Uniaxial strain along x and the band gap of ZrS2 (CdI2 type)

The aim is to find the uniaxial strain along x at which the band gap of ZrS2 (CdI2 type) reaches 0.61 eV, within 0.02 eV. This is determined by calculations with PBE+D3(BJ) in the unnamed plane-wave code. The setting can take only the values -4.52, -0.89, 0 and +5.75 %, and no others are available for calculation.

A first calculation at 0 % gives a value of 0.66 eV. Since the value is too high and its dependence on the setting is not yet known, a further run is made at -4.52 %. It gives 0.30 eV. The straight line through the two most recent points crosses the target at about -0.63 %. A run at -0.89 %, the nearest available setting, gives 0.60 eV. As this is within the tolerance of the target value, no further runs were made. The search required three runs.